**A target ionisation energy among sheets that contain indium**

Which of 10 sheets that contain indium has an ionisation energy of 5.2 eV, within 0.1 eV? We calculated the ionisation energy for one candidate at a time with PBE+D3(BJ) in the unnamed plane-wave code.

The mean nearest-neighbour distance of each candidate is already known from earlier calculations:

\begin{tabular}{lrr}
\hline
candidate & form & mean nearest-neighbour distance (Å) \\
\hline
GaInSe2 & 3 layers & 2.5708 \\
In2SeS & single layer & 2.5695 \\
InTe & parallel, Te over Te & 2.8231 \\
GaIn2Se3 & single layer & 2.5297 \\
GaInTeSe & single layer & 2.6380 \\
GaIn3Se3S & single layer & 2.5429 \\
Ga3InSe4 & 2 layers & 2.4904 \\
In2Se3 & 2 layers & 2.6386 \\
InSe & 2 layers & 2.6610 \\
InS & 5 layers & 2.5589 \\
\hline
\end{tabular}

Going by earlier results for sheets that contain indium, candidates with a larger mean nearest-neighbour distance should mostly have a lower ionisation energy, so the choice is made on that basis.

We began with Ga3InSe4, which gives 5.6 eV. Above the target, hence a larger mean nearest-neighbour distance: GaInTeSe, with 2.6380 Å, gives 5.4 eV. The last two results, taken on a straight line, point to a mean nearest-neighbour distance near 2.7856 Å. Next is InTe, closest at 2.8231 Å. It gives 5.2 eV. This crystal matches the target of 5.2 eV, and the search stops.